A longitudinal speed of sound of 3.6 km/s, to within 0.1 km/s, is wanted from among 16 crystals of space group C2/m. The longitudinal speed of sound is worked out in UPET with PET-OMat-S, one crystal at a time. Earlier calculations give the volume per atom of each candidate, as listed below.

| candidate | volume per atom (Å³) |
|---|---|
| Al2NiS4 | 16.748 |
| Nb5Ag3 | 18.196 |
| Ta5CrC6 | 10.943 |
| GeSn4PbTe6 | 32.356 |
| HfTi2NbN4 | 10.527 |
| ZrW3N4 | 10.856 |
| Al3In5P8 | 19.997 |
| TiW4 | 16.104 |
| CoNi4Si10 | 13.142 |
| Ta3NbC4 | 11.278 |
| Y6ScGaN8 | 13.756 |
| Ca2ZrPtO6 | 12.394 |
| VNi4Mo | 11.867 |
| LiCrS2 | 15.852 |
| Sc5In2N7 | 11.949 |
| Zr5Hf2N7 | 12.001 |

For crystals of space group C2/m, earlier results link a larger volume per atom with a lower longitudinal speed of sound in most cases. That trend steers the choice of candidate. For Nb5Ag3, the first candidate, the longitudinal speed of sound is 4.5 km/s. That is too high, so next comes a crystal with a larger volume per atom: Al3In5P8, at 19.997 Å³. It gives 4.4 km/s. Above the target, so the search moves to a larger volume per atom. GeSn4PbTe6, with 32.356 Å³, gives 3.2 km/s. The search has come to an end with no match for 3.6 km/s. Judging by the results and the rule behind the search, the volume per atom ought to be between 19.997 Å³ and 32.356 Å³. None of the untried candidates sits in that band. Of those tried, GeSn4PbTe6 was nearest, with 3.2 km/s.